We now seek, among 10 crystals that contain titanium, a crystal with a density of states near the Fermi level of 0.55 states/eV per atom, allowing 0.02 states/eV per atom. The density of states near the Fermi level is obtained with PBEsol in VASP 6.6.1 for one candidate after another.

We begin from the volume per atom of the candidates, available from earlier calculations and listed below.

| candidate | structure | volume per atom (Å³) |
|---|---|---|
| LiTiO2 | I4_1/amd | 8.494 |
| TiTaSi2 | R-3m | 16.258 |
| TiVCu3Pb3 | P4mm | 17.956 |
| ZrTi2NbSi4 | Pm | 15.379 |
| Ti3Al4Pt | Pm | 15.301 |
| SrTiFe2O6 | R32 | 10.434 |
| Zr2TiSi2 | P4/mbm | 17.262 |
| HfTiSiGe | P2_1/m | 16.172 |
| Ti2Al6Mo | C222 | 15.963 |
| TiAl2 | Pmmn | 16.260 |

Within crystals that contain titanium, earlier results show a larger volume per atom mostly paired with a higher density of states near the Fermi level, and this is what guides the choice here.

Starting with TiAl2, we find a density of states near the Fermi level of 0.72 states/eV per atom.

Since the value is too high, the next candidate is Ti3Al4Pt, with a smaller volume per atom of 15.301 Å³. Its result is 0.68 states/eV per atom.

Too high. Following the rule of thumb, we choose SrTiFe2O6, whose volume per atom of 10.434 Å³ is smaller, and find 0.44 states/eV per atom.

After three runs, the search stops here with nothing found. Read together with the rule that guided the choice of candidates, the results place the volume per atom of the wanted crystal between 10.434 Å³ and 15.301 Å³. No candidate that remains untried has a volume per atom in that interval, and the nearest value obtained was 0.44 states/eV per atom, for SrTiFe2O6.